**Locating a wanted band gap among crystals that contain thallium**

The task is to find, among 9 crystals that contain thallium, a crystal whose band gap lies within 0.02 eV of 0.55 eV. Candidates are calculated one after the other with AM05 in VASP. Structural relaxation had been done earlier, with r2SCAN. For every candidate, the mean atomic mass is known in advance. The values are as follows.

| candidate | mean atomic mass (u) |
|---|---|
| GaTlTeS (Fmmm) | 108.4 |
| Tl3Fe (P4_2/mnm) | 167.2 |
| TlAgTe (Pnma) | 146.6 |
| TlAgS (Pnma) | 114.8 |
| InTlS2 (I4/mcm) | 95.8 |
| TlCu7O4 (C2/m) | 59.4 |
| Hf2TlC (P6_3/mmc) | 143.3 |
| TlAgSe (Pnma) | 130.4 |
| TaTlS3 (Pnma) | 96.3 |

Since earlier results for crystals that contain thallium show that those with a higher mean atomic mass mostly have a smaller band gap, the mean atomic mass of each candidate offered a guide to where its band gap would lie.

For the first candidate, InTlS2, the calculated band gap is 0.85 eV. This is above the target, and TlAgSe is chosen next for its higher mean atomic mass of 130.4 u. It yields 0.54 eV. The crystal therefore meets the condition, and no further candidates need to be checked.